Which of 14 crystals that contain niobium has a mean nearest-neighbour distance of 2.06 Å, within 0.02 Å? The candidates were calculated one at a time with MACE-MPA-0 in MACE to answer this. Each candidate's mean atomic mass, available before the search, appears in the table below.

| candidate | mean atomic mass (u) |
|---|---|
| TiNbVMoSi4 (Pmm2) | 50.00 |
| NbIn7 (Im-3m) | 112.08 |
| Ba2NbSbO6 (P4/mmm) | 58.53 |
| HfTiNb2C4 (C2/m) | 57.53 |
| Ba3SrNb2O9 (P-3m1) | 55.29 |
| BaSrScNbO6 (P4/nmm) | 45.88 |
| TaNb3C4 (P-6m2) | 63.46 |
| LiTaNbAgO6 (C2) | 48.47 |
| HfNb3O8 (Cmmm) | 48.77 |
| ZrNb2CN2 (Immm) | 52.84 |
| TaNbCu2S6 (Pmc2_1) | 59.33 |
| KNaTaNbO6 (R3) | 43.19 |
| TiNbCN (P4/mmm) | 41.70 |
| Nb5Mn5Si6 (P31m) | 56.73 |

For crystals that contain niobium, previous results indicate that the mean nearest-neighbour distance is mostly larger when the mean atomic mass is higher, and the search made use of this.

For NbIn7, the first candidate, the calculated mean nearest-neighbour distance is 3.16 Å.

The value is too high, which points to a crystal with a lower mean atomic mass, and LiTaNbAgO6, whose mean atomic mass is 48.47 u, yields 2.03 Å.

A linear estimate from the two latest results places the target near a mean atomic mass of 50.16 u, so TiNbVMoSi4, whose mean atomic mass of 50.00 u is the closest among those remaining, is next. It gives 2.55 Å.

Since the result lies above the target, the next candidate has a lower mean atomic mass. It is HfNb3O8, at 48.77 u, and it gives 2.05 Å.

This is the crystal the search was looking for, so no further candidates were examined.